The aim is to find, among 12 crystals with the zinc-blende structure, one whose density equals 7.7 g/cm³ within 0.2 g/cm³. Candidates are calculated one at a time with r2SCAN, using VASP.

The table below gives the known mean atomic mass for every candidate.

```
candidate  mean atomic mass (u)
NaCl                       29.2
ScB                        27.9
AuBi                      203.0
PbS                       119.6
NbAs                       83.9
KBr                        59.5
KF                         29.0
LiH                         4.0
LiCl                       21.2
NaF                        21.0
LiF                        13.0
RbBr                       82.7
```

Among crystals with the zinc-blende structure, a higher mean atomic mass mostly goes with a higher density, according to earlier results. The search uses this trend.

1. As the first candidate, NaF has a density of 2.1 g/cm³.
2. To raise the result, we select PbS, with a higher mean atomic mass of 119.6 u. Its value is 5.5 g/cm³.
3. The linear estimate from the last two results places the target near a mean atomic mass of 183.4 u. The closest remaining candidate is AuBi, at 203.0 u, which yields 10.4 g/cm³.

The search ended without a match. The results so far and the rule that guided the search place the wanted crystal at a mean atomic mass between 119.6 u and 203.0 u, but none of the untried candidates falls in that range. The closest value came from PbS, at 5.5 g/cm³.